Matching a target band gap within a set of crystals of four elements

The goal is a band gap of 3.181 eV, within 0.100 eV, among 9 crystals of four elements. The candidates are calculated one by one with PBEsol in Quantum ESPRESSO. For each candidate, the formation energy is known from earlier work, and the table below summarises it.

```
candidate           formation energy (eV/atom)
Mg2VFeO6 (P4/mmm)                      -1.9457
SrTiAl2O6 (R32)                        -2.9058
Pb8Sb4H2O (I4/mmm)                     -0.0043
Sc3Al4GaN8 (Cm)                        -1.4410
Li2CuAgS2 (P-6m2)                      -0.5990
Ca3LaTa3O12 (R3m)                      -3.1115
AuSbTeSe (R3m)                         -0.0631
Ga4InAs4P (I-4)                        -0.2972
ZrTi2VGe4 (Pmmm)                       -0.4527
```

Among crystals of four elements, a higher formation energy has mostly gone together with a smaller band gap in earlier results. We use this to choose the next candidate.

Starting with Li2CuAgS2, the band gap is 0.191 eV. Below target. A candidate with a lower formation energy is taken: Ca3LaTa3O12, formation energy = -3.1115 eV/atom, giving 3.150 eV. Since the result agrees with the target value, 3.181 eV, within the tolerance, this is the crystal we wanted.